We looked for the strain along [1-100] under uniaxial stress that brings the volume per atom of SrCO3 (R-3c) to 14.508 Å³ (tolerance 0.006 Å³), calculating with r2SCAN in VASP. We can carry out calculations at -3, -1.5, 0, +1.5 and +3 %, and at no other settings.

At 0 % the result is 14.466 Å³. So far the result is too low, and stretching a crystal usually gives it more volume. That points to +3 %, which gives 14.507 Å³. Close enough to 14.508 Å³, so the search is complete.